Using PBEsol in the unnamed plane-wave code, we calculate the work function of 10 films that contain oxygen one at a time until one comes to 2.9 eV, within 0.2 eV.

From earlier calculations, the mean nearest-neighbour distance of each candidate is already known, and the table below lists these values.

```
candidate         crystal structure                     film  mean nearest-neighbour distance (Å)
Sr2VO4(001)                  I4/mmm                   18.8 Å                                2.091
RuO3(11-20)                  P6_322                    9.4 Å                                1.810
Mg3CuO4(110)                      –  12 Å, Cu at the surface                                2.051
BaSrVO4(001)                      –  13 Å, Ba at the surface                                2.108
Ca2CuO3(100)                   Immm                    4.8 Å                                1.975
Mg4NiO5(100)                   C2/m                    4.3 Å                                1.912
Ba6NO3F2(010)                  C2/m                   11.7 Å                                2.575
VO2(100)                       Pnma                   13.9 Å                                1.823
Ca4As2O(100)                 I4/mmm                   11.2 Å                                2.536
ThAg2SnP2O2(100)                  –   8 Å, Sn at the surface                                2.318
```

For films that contain oxygen, earlier results suggest that the work function is mostly smaller where the mean nearest-neighbour distance is larger. We let this guide the search. We start with Mg3CuO4(110), which gives 6.0 eV. That is too high, so next comes a crystal with a larger mean nearest-neighbour distance: Ba6NO3F2(010), whose mean nearest-neighbour distance is 2.575 Å. It gives 2.1 eV. Drawing a straight line through the last two points, we expect the target at a mean nearest-neighbour distance of roughly 2.468 Å. Ca4As2O(100), with 2.536 Å, is nearest among those left. Its result is 2.9 eV. This is the crystal we were looking for, and the search ends here.